### A search over films with (010) faces for a given band gap

The task is to pick out, from 10 films with (010) faces, a crystal whose band gap is 0.90 eV within 0.20 eV. Each candidate is calculated in turn with r2SCAN, using the unnamed code. We already have the mean nearest-neighbour distance of each candidate from earlier calculations. I have listed them here:

```
candidate	crystal structure	film	mean nearest-neighbour distance (Å)
PdPtSiGe(010)	Pmc2_1	12.2 Å	2.438
MgWO4(010)	P2/c	5.8 Å	1.839
Y2Hf2O7(010)	C2/m	9.4 Å	2.003
MgAl5(010)	C2/m	7.3 Å	2.779
CoNi2PtSi4(010)	–	12 Å, Pt at the surface	2.283
YSc3Al2In3N9(010)	–	7 Å, Al at the surface	2.151
Al2Ga3InSb6(010)	Cm	6.6 Å	2.669
LiCoF4(010)	P2_1/c	9.6 Å	1.860
LaTaO4(010)	P2/c	17.0 Å	1.988
OsP2(010)	Pnnm	11.8 Å	2.254
```

Earlier results for films with (010) faces show that those with a larger mean nearest-neighbour distance mostly have a smaller band gap, so I used that to guide the choice.

1. I started with LaTaO4(010), which gave 4.40 eV.
2. Too high, so the search moved to a larger mean nearest-neighbour distance. The next candidate, Al2Ga3InSb6(010) with 2.669 Å, gave 0.27 eV.
3. Too low, so the search moved to a smaller mean nearest-neighbour distance. The next candidate, PdPtSiGe(010) with 2.438 Å, gave 0.00 eV.
4. With PdPtSiGe(010), the result went the wrong way, which shows that the mean nearest-neighbour distance doesn't decide everything. I continued the search. Since the result is below the target, I moved to a smaller mean nearest-neighbour distance and took OsP2(010) (2.254 Å), which gave 0.72 eV.

Since that is close enough to 0.90 eV, this crystal is the one the search was meant to find, and the search ends after four runs.